### Screening crystals that contain aluminium for a specified formation energy

The target is a formation energy of -0.3314 eV/atom, within 0.0200 eV/atom, among 8 crystals that contain aluminium. Calculations with PBE in CP2K were done for one candidate at a time.

For each of the candidates, the mean nearest-neighbour distance is known from previous calculations. These values are given below.

```
candidate            mean nearest-neighbour distance (Å)
Nb4Zn3Al6Si3 (Pmm2)                               2.6444
AlGaSe3 (C2/m)                                    2.4535
NbAl2 (I4/mmm)                                    2.7446
Al2CuIr (P4/mmm)                                  2.5959
Ta4Al11Ni (C222)                                  2.6689
Al4Sb3As (Cmmm)                                   2.9196
MgAl10In (C2/m)                                   2.8676
Al3Sb2P (I-4m2)                                   2.5653
```

In earlier results for crystals that contain aluminium, the mean nearest-neighbour distance and the formation energy mostly rise together, with a larger mean nearest-neighbour distance going with a higher formation energy, and this guided the choice.

For the first candidate, MgAl10In, the formation energy is 0.0700 eV/atom. As this is too high, a crystal with a smaller mean nearest-neighbour distance was needed, and Nb4Zn3Al6Si3, at 2.6444 Å, gives -0.3229 eV/atom. As this falls within the tolerance, this crystal is the one sought, and no further crystals were examined.